The aim is to find, by calculation with r2SCAN+D3(BJ) in VASP, the biaxial strain in the (001) plane for which the volume per atom of PbO (P4/nmm) equals 19.734 Å³ within 0.007 Å³. Calculations are available at -1.5, -1, -0.5 and 0 % and at no other settings.

At -0.5 %, the starting point, the result is 19.773 Å³. So far the result is too high. It is known that stretching a crystal usually gives it more volume, and this points the search toward -1.5 %. The value there is 19.686 Å³. According to a straight line through the two most recent results, the target lies at about -0.95 %. Since the nearest setting available is -1 %, the next run is made there and gives 19.732 Å³. With this result inside the tolerance, the search stops here, having taken three runs.